The task is to find, among 9 crystals of space group P6_3/mmc, a crystal whose entropy at 298 K is 31.31 J/(K·mol of atoms), allowing a deviation of 0.90 J/(K·mol of atoms). We calculate the candidates one after another with PBEsol in VASP. The table below lists the mean nearest-neighbour distance of each candidate, as known from earlier calculations.

<table>
<tr><th>candidate</th><th>mean nearest-neighbour distance (Å)</th></tr>
<tr><td>K3P</td><td>3.2696</td></tr>
<tr><td>Rh</td><td>2.6726</td></tr>
<tr><td>ZrOs2</td><td>2.6963</td></tr>
<tr><td>BaLiBi</td><td>3.1295</td></tr>
<tr><td>Pt</td><td>2.7511</td></tr>
<tr><td>Na3P</td><td>2.8652</td></tr>
<tr><td>Li3P</td><td>2.4578</td></tr>
<tr><td>Li2CuP</td><td>2.4242</td></tr>
<tr><td>CoAgO2</td><td>1.9484</td></tr>
</table>

To choose among the candidates, we can draw on earlier results for crystals of space group P6_3/mmc. In these, crystals with a larger mean nearest-neighbour distance mostly have a higher entropy at 298 K.

Our starting candidate is Li2CuP, whose entropy at 298 K is found to be 23.14 J/(K·mol of atoms).

The result lies below the target. We therefore turn to Pt, which has a larger mean nearest-neighbour distance of 2.7511 Å, and obtain 42.06 J/(K·mol of atoms).

If we draw a straight line through the last two results, we expect the target near a mean nearest-neighbour distance of 2.5654 Å. The closest remaining crystal is Rh (2.6726 Å), which yields 31.41 J/(K·mol of atoms).

This crystal therefore meets the target of 31.31 J/(K·mol of atoms), and the search is complete. It took three runs.